Calculations with PBEsol in Quantum ESPRESSO are used to determine the biaxial strain in the (0001) plane at which CoNi3 (R-3m) has a Fermi velocity of 2.70 ×10⁵ m/s, within 0.02 ×10⁵ m/s. Runs can be carried out at -1.5, 0, +1.5 and +3 %, and at no other settings.

A first calculation is made at +1.5 % and gives 2.83 ×10⁵ m/s.

Too high a value after one run leaves the direction open, so +3 % is tried next and gives 2.71 ×10⁵ m/s. With this value inside the tolerance, no further runs are needed.